Using GPAW with rSCAN, the effective electron mass is calculated for candidates from 12 crystals that contain yttrium, one at a time, until one reaches 0.514 mₑ within 0.010 mₑ. The candidates and their band gap, as obtained in earlier calculations, are tabulated below.

| candidate | structure | band gap (eV) |
|---|---|---|
| YAlN2 | P3m1 | 2.3 |
| YAlP2 | P3m1 | 1.7 |
| YAlAs2 | P3m1 | 1.3 |
| YAl2GaN4 | P3m1 | 2.7 |
| YGaO3 | R-3c | 4.7 |
| LuYSi2O7 | C2 | 5.4 |
| YGaN2 | P-4m2 | 0.8 |
| YInSi2O7 | C2 | 4.4 |
| YGaO3 | cubic perovskite | 3.2 |
| YGaO3 | P6_3/mmc | 3.1 |
| YScSi2O7 | C2 | 5.3 |
| KYS2 | R-3m | 2.7 |

For crystals that contain yttrium, previous results indicate that the effective electron mass is mostly larger where the band gap is larger, and the search makes use of this. A first calculation, for YAl2GaN4, returns 0.275 mₑ. The value falls short of the target, so the next candidate should have a larger band gap. YGaO3 (cubic perovskite), at 3.2 eV, gives 0.515 mₑ. The result is within tolerance of the target, which identifies this as the crystal sought.